The target is a shear modulus of 29.76 GPa for Ag (fcc), within 0.20 GPa. The setting to vary is the share of Ag replaced by Au. Each run uses r2SCAN in the unnamed plane-wave code. The choice of setting is limited to 0, 25, 50, 75 and 100 %.

First run: 0 %. Result: 30.27 GPa. The first run sat at an end of the range. Its value was too high. So only the settings on one side are left. We try 50 % next and get 29.14 GPa. The last two runs give a straight line. It reaches the target at about 23 %. We run at 25 %, the nearest setting, and get 30.18 GPa. No setting meets the target. The settings 25 % and 50 % are neighbours, and 29.76 GPa lies between their results. Neither is close enough. The nearest is 25 %, which gives 30.18 GPa. Linear interpolation puts the target at about 35 %.